Adjusting pressure to obtain a given lattice parameter a for Rb2KNb3O9 (P3m1)

Aim: the pressure that brings the lattice parameter a of Rb2KNb3O9 (P3m1) to 5.53 Å, within 0.01 Å. Method: LDA in the unnamed code. I can run the calculations only at the following settings: 0, 3, 6 and 12 GPa.

I begin with a run at 0 GPa and obtain 5.65 Å. So far the value is too high. It is known that pressure usually shortens the lattice parameters. I therefore choose 6 GPa as the next setting and obtain 5.58 Å.

Drawing a straight line through the last two runs puts the target at roughly 10.3 GPa. I take 12 GPa, the nearest available, and get 5.53 Å. The result lies within the tolerance. I end the search after three runs.